**Finding a target lattice parameter a among crystals of the CsCl type**

This page records a search among 10 crystals of the CsCl type for a lattice parameter a of 2.5819 Å, within 0.0100 Å. Each candidate is calculated in turn with revTPSS in VASP 6.6.1. The candidates are listed with their known mean atomic mass.

\begin{tabular}{lr}
\hline
candidate & mean atomic mass (u) \\
\hline
GaNi & 64.21 \\
MgRh & 63.61 \\
BeNi & 33.85 \\
ZnAu & 131.18 \\
RuSi & 64.58 \\
LaCd & 125.66 \\
TiRh & 75.39 \\
ZnCu & 64.46 \\
TiCo & 53.40 \\
ZnAg & 86.62 \\
\hline
\end{tabular}

For crystals of the CsCl type, earlier results indicate that the lattice parameter a is mostly larger when the mean atomic mass is higher. This trend was applied when selecting candidates. The search is started with ZnCu. Its lattice parameter a is found to be 2.8883 Å. Since the value is too high, a lower mean atomic mass is looked for. BeNi (33.85 u) is chosen and gives 2.5819 Å. With this, the sought crystal is found, and no further candidates were calculated.